# Selecting among crystals of space group Pmma that contain silicon by density

The goal is a density of 10.1 g/cm³, within 0.3 g/cm³, and the candidates are 12 crystals of space group Pmma that contain silicon. Calculations with PBEsol in VASP 6.6.1 are done for one candidate at a time. The table below lists the mean atomic mass of each candidate, which is already known.

| candidate | mean atomic mass (u) |
|---|---|
| SnSiO4 | 35.13 |
| Co2SiGe | 54.65 |
| SiGe | 50.36 |
| PtSi | 111.58 |
| Si4GeSn | 50.61 |
| Sr2SiGeO6 | 37.19 |
| TiNbSi4 | 42.19 |
| HfNi2Si | 80.99 |
| SiGeO4 | 27.45 |
| FeRuSi4 | 44.88 |
| SiC | 20.05 |
| HfTiSiGe | 81.77 |

The selection is guided by a trend seen in earlier results for crystals of space group Pmma that contain silicon: a higher mean atomic mass mostly comes with a higher density.

1. First, Co2SiGe is calculated, giving 7.7 g/cm³.
2. This is too low, so the next candidate has a higher mean atomic mass: HfNi2Si, whose mean atomic mass is 80.99 u. It gives 10.2 g/cm³.

The result lies within the tolerance, which makes this the crystal the search set out to find.